Searching crystals that contain zinc for a wanted volume per atom

Among 15 crystals that contain zinc, we look for a volume per atom of 12.1 Å³. Anything within 0.8 Å³ will do. The volume per atom comes from PET-MAD-S 1.6 calculations in UPET 0.3.1, done for one candidate after another. We already know the mean atomic mass for every candidate. Here it is:

| candidate | structure | mean atomic mass (u) |
|---|---|---|
| ScZn3Ag4 | Im-3m | 84.07 |
| CdZnS2 | P4/mmm | 60.48 |
| Mg2Zn3O5 | R3m | 32.47 |
| ZnGeSn2P4 | I-4 | 62.42 |
| Zn4SeS3 | P-43m | 54.58 |
| Zn2Be2SeS3 | P3m1 | 40.49 |
| ZnPbSe2 | P-4m2 | 107.63 |
| Zn8SO7 | P3m1 | 41.69 |
| ZnCdSn6Te8 | I4/mmm | 119.43 |
| Mg2ZnAs2P4 | P-42m | 43.08 |
| LiZnN | P4/nmm | 28.78 |
| Zn2CdSe3 | Cm | 80.01 |
| ZnCdTeSe | Pmm2 | 96.09 |
| CaZn2Cu3 | Cmmm | 60.25 |
| ZnCd2Te3 | I-4m2 | 112.17 |

Among crystals that contain zinc, a higher mean atomic mass mostly goes with a larger volume per atom. This guides our choice. Candidate one is ZnGeSn2P4, with a result of 23.3 Å³. Above the target, so the next candidate should have a lower mean atomic mass. LiZnN, at 28.78 u, gives 10.2 Å³. From a straight line through the last two results, we expect the target near a mean atomic mass of 33.66 u. Among those left, Mg2Zn3O5 is nearest, with 32.47 u. There we get 11.8 Å³. So this is the crystal that matches the target of 12.1 Å³. The search ends.